A target band gap among crystals that contain mercury

Which of 10 crystals that contain mercury has a band gap of 0.7 eV, to within 0.1 eV? We calculate the band gap with SCAN+rVV10 in VASP, one candidate at a time.

The following table collects the volume per atom of the candidates, as found in earlier calculations.

<table>
<tr><th>candidate</th><th>structure</th><th>volume per atom (Å³)</th></tr>
<tr><td>Cd5HgSe2S4</td><td>P3m1</td><td>26.171</td></tr>
<tr><td>HgCN2</td><td>R-3m</td><td>13.947</td></tr>
<tr><td>HgPtS2</td><td>P3m1</td><td>22.998</td></tr>
<tr><td>HgPb5Se2S4</td><td>P-6m2</td><td>31.829</td></tr>
<tr><td>Zn3HgS4</td><td>P-43m</td><td>20.596</td></tr>
<tr><td>Cd2HgSeS2</td><td>Imm2</td><td>26.218</td></tr>
<tr><td>ZnHg3S4</td><td>P-43m</td><td>23.759</td></tr>
<tr><td>HgS</td><td>wurtzite</td><td>25.483</td></tr>
<tr><td>HgSe</td><td>wurtzite</td><td>28.878</td></tr>
<tr><td>Zn3HgSe4</td><td>P-4m2</td><td>23.852</td></tr>
</table>

In earlier results for crystals that contain mercury, candidates with a larger volume per atom have mostly had a smaller band gap, which points the search in a useful direction.

1. The search begins with Zn3HgSe4, which gives 0.9 eV.
2. The result lies above the target. We therefore move to Cd5HgSe2S4, with a larger volume per atom of 26.171 Å³, and obtain 0.6 eV.

That matches 0.7 eV within the tolerance, so this crystal is the one sought, found after two runs.